**Screening crystals that contain boron for a given mean nearest-neighbour distance**

Among 12 crystals that contain boron, one with a mean nearest-neighbour distance of 1.95 Å, within 0.02 Å, is sought. Calculations use MACE-MPA-0+D3(BJ) in MACE 0.3.16, for one candidate at a time.

The mean atomic mass of each candidate is already known. The table lists it.

<table>
<tr><th>candidate</th><th>structure</th><th>mean atomic mass (u)</th></tr>
<tr><td>AlBN2</td><td>Pmn2_1</td><td>16.45</td></tr>
<tr><td>Sr2ZnB2O6</td><td>C2/m</td><td>32.57</td></tr>
<tr><td>B2SbAs</td><td>P-4m2</td><td>54.58</td></tr>
<tr><td>Al2BSbAs2</td><td>Imm2</td><td>56.06</td></tr>
<tr><td>AlB7As8</td><td>Fmm2</td><td>43.88</td></tr>
<tr><td>Ga3BN4</td><td>P-43m</td><td>34.50</td></tr>
<tr><td>CaB6</td><td>Pm-3m</td><td>14.99</td></tr>
<tr><td>Ga3InB4O12</td><td>R32</td><td>27.96</td></tr>
<tr><td>SrCaLi8B4O12</td><td>P2/m</td><td>16.09</td></tr>
<tr><td>Al2GaBAs4</td><td>Pm</td><td>54.27</td></tr>
<tr><td>ScBN2</td><td>Pmn2_1</td><td>20.95</td></tr>
<tr><td>ScAlB2N4</td><td>P-42m</td><td>18.70</td></tr>
</table>

In earlier results for crystals that contain boron, the mean atomic mass and the mean nearest-neighbour distance mostly rise together. A higher mean atomic mass thus points to a larger mean nearest-neighbour distance. This guides the choice. The first candidate is Al2GaBAs4. Its mean nearest-neighbour distance comes out at 2.29 Å. The value exceeds the target. A lower mean atomic mass is called for. Sr2ZnB2O6 has 32.57 u and gives 1.67 Å. The last two results define a straight line. It meets the target at a mean atomic mass of about 42.37 u. AlB7As8, at 43.88 u, is nearest among those left. It yields 1.96 Å. This crystal meets the target of 1.95 Å. No more candidates need testing.